Among 13 crystals of three elements, we look for a bulk modulus of 58.6 GPa, with a tolerance of 5.0 GPa. The bulk modulus is calculated with HSE06 in the unnamed code, one crystal after another. The volume per atom of each candidate is known from previous calculations and is given in the table.

```
candidate,structure,volume per atom (Å³)
NaTaO3,cubic perovskite,12.23
BaTiO3,cubic perovskite,12.58
BaSnO3,cubic perovskite,14.00
Lu4SeS3,Pm-3m,20.15
Y3InN,Pm-3m,22.14
LiTaO3,cubic perovskite,12.07
Lu4Se3S,Pm-3m,21.53
Ti4C3N,Pm-3m,9.78
SrGeO3,cubic perovskite,10.95
BaSiO3,cubic perovskite,10.76
Sc2AlN3,I4/mmm,10.42
Mg3CdS4,P-43m,23.35
SrTiO3,R3m,11.87
```

Earlier work on crystals of three elements shows that their bulk moduli mostly fall as their volumes per atom grow, so the volume per atom of a candidate is a fair guide to its bulk modulus.

1. The search begins with Ti4C3N. Its calculated bulk modulus is 288.3 GPa.
2. Too high, so we pick a larger volume per atom. For Mg3CdS4, with 23.35 Å³, we get 59.3 GPa.

So this is the crystal that matches the target of 58.6 GPa, and the search ends.